At what pressure does the lattice parameter b of TiNiSi2Ge2 (C2) reach 7.906 Å, within 0.020 Å? Calculations with r2SCAN in GPAW were used to find out. Bear in mind that we can only look at 0, 5, 10 and 20 GPa, since those are the settings for which runs can be done here.

A first calculation at 5 GPa yields 8.001 Å. The value so far is too high. Since pressure usually shortens the lattice parameters, the next setting to try is 10 GPa, which gives 7.900 Å. That meets the target within the tolerance, which ends the search after two runs. By interpolation between the runs, the value would equal 7.906 Å at roughly 9.70 GPa.